### Finding the biaxial strain in the (0001) plane for a set minimum direct gap in ZrTiS4 (P-3m1)

The task is to find the biaxial strain in the (0001) plane that brings the minimum direct gap of ZrTiS4 (P-3m1) to 0.57 eV, within 0.01 eV. Each run uses r2SCAN in Quantum ESPRESSO. A separate method, PBE+D3(BJ), supplies the relaxed crystal structures used here. Only the settings -2.4, -1.2, 0, +1.2 and +2.4 % are available for this search.

The initial setting is −1.2 %, and the result is 0.64 eV. This is above the target. One run does not show which way to move, so a second run follows at −2.4 %. It gives 0.72 eV. A straight line through the two latest results meets the target near −0.1 %. The closest available setting is 0 %, which gives 0.57 eV. This meets the target of 0.57 eV within the tolerance, so no further run follows.

All runs appear below in the sequence in which they were carried out.

```json
[
  {"strain (%)": -1.2, "minimum direct gap (eV)": 0.64},
  {"strain (%)": -2.4, "minimum direct gap (eV)": 0.72},
  {"strain (%)": 0, "minimum direct gap (eV)": 0.57}
]
```